We search 8 crystals of space group F-43m that contain iridium for a Young's modulus of 180.3 GPa, within 3.0 GPa, calculating one candidate after another with PET-OMat-S as implemented in UPET.

The table below summarizes what earlier calculations give for the formation energy of each candidate.

| candidate | formation energy (eV/atom) |
|---|---|
| YScIr4 | -0.7773 |
| ZnRhIrGe | -0.3354 |
| SmScIr4 | -0.7338 |
| ZrTiIrMo | -0.5415 |
| AlCoAgIr | -0.0032 |
| AlCoNiIr | -0.3098 |
| GdScIr4 | -0.7569 |
| ZrInIr4 | -0.3324 |

The choice is guided by earlier results for crystals of space group F-43m that contain iridium: those whose formation energy is higher mostly have a Young's modulus that is lower.

Starting with GdScIr4, the calculation gives 203.7 GPa. The last result is too high, which points to a crystal with a higher formation energy. For ZrTiIrMo, with -0.5415 eV/atom, we get 198.0 GPa. That is too high, so we turn to a crystal with a higher formation energy: ZrInIr4, whose formation energy is -0.3324 eV/atom. It gives 179.1 GPa. That makes it the crystal the search was after, and it ends after three runs.